Here 12 crystals of space group I4/mmm are searched for a mean nearest-neighbour distance of 2.32 Å, within 0.02 Å, with one candidate at a time calculated by PBE in CP2K 2026.2.

For every candidate the mean atomic mass is already known, as listed below.

```
candidate  mean atomic mass (u)
LaPt2Si2                    117
YSc2GaN4                     38
Nb2S5                        49
Sc2GaInN4                    41
Pt2Ge                       154
TaNiSi2                      74
ZrHf4C5                      87
Hg5Te4S                     155
Ag2PdH4                      47
Al3Os2                       92
LaPd2Si2                     82
LaNi2Si2                     62
```

For crystals of space group I4/mmm, earlier results indicate that the mean nearest-neighbour distance is mostly larger where the mean atomic mass is higher. The search uses this as a guide.

First comes Ag2PdH4, with a mean nearest-neighbour distance of 1.87 Å.

Too low a result calls for a higher mean atomic mass, and LaPt2Si2, with 117 u, gives 2.65 Å.

Taking a straight line through the last two results, a mean atomic mass of about 87 u should meet the target. This makes ZrHf4C5, at 87 u, the next choice, and it gives 2.31 Å.

The crystal thus meets the target within the tolerance, and the search ended.